**Picking one of the crystals with the cubic perovskite structure by its bulk modulus**

In this exercise we look among 10 crystals with the cubic perovskite structure for one with a bulk modulus of 222.0 GPa, within 5.0 GPa. The bulk modulus is calculated for one candidate at a time with PBEsol in VASP. Before starting, we gather the mean nearest-neighbour distance of each candidate from earlier calculations in the following table.

| candidate | mean nearest-neighbour distance (Å) |
|---|---|
| LiMgF3 | 2.091 |
| SrWO3 | 2.151 |
| BaWO3 | 2.179 |
| SrSiO3 | 1.980 |
| LaScO3 | 2.181 |
| NaAgF3 | 2.311 |
| KCoF3 | 2.181 |
| TlBiO3 | 2.298 |
| RbCuF3 | 2.197 |
| YCuO3 | 2.022 |

For crystals with the cubic perovskite structure, earlier results suggest that a larger mean nearest-neighbour distance mostly goes with a lower bulk modulus. This trend helps us decide which candidate to try next.

The calculation for BaWO3, our first candidate, yields 208.6 GPa.

That falls short of the target, so we move to SrWO3, which has a smaller mean nearest-neighbour distance of 2.151 Å. The calculation gives 211.9 GPa.

A straight line through the last two results puts the target at a mean nearest-neighbour distance of about 2.065 Å. Nearest remaining: LiMgF3 (2.091 Å), which gives 78.1 GPa.

Against our expectation, the result for LiMgF3 moved away from the target, a reminder that the mean nearest-neighbour distance is only a rough guide. The search continues. Because the value is below the target, we look for a smaller mean nearest-neighbour distance and take SrSiO3 (1.980 Å). Its result is 219.8 GPa.

This is the crystal we wanted, found after four runs.